The question is which biaxial strain in the (111) plane brings the strain normal to the plane of FeSi (P2_13) to −0.70 %, within 0.20 %. Calculations with SevenNet-l3i5 in SevenNet answer it. The available settings are -2, -1, +1 and +2 %. No others can be run.

First setting: −1 %. Result: 0.90 %. The value so far is too high. It is known that a crystal that is stretched in a plane usually gets thinner across it. This points to +2 %. The run there gave −1.65 %. A straight line through the last two runs reaches the target near +0.9 %. The nearest available setting is +1 %. It gives −0.84 %. This is close enough to −0.70 %. The search is complete.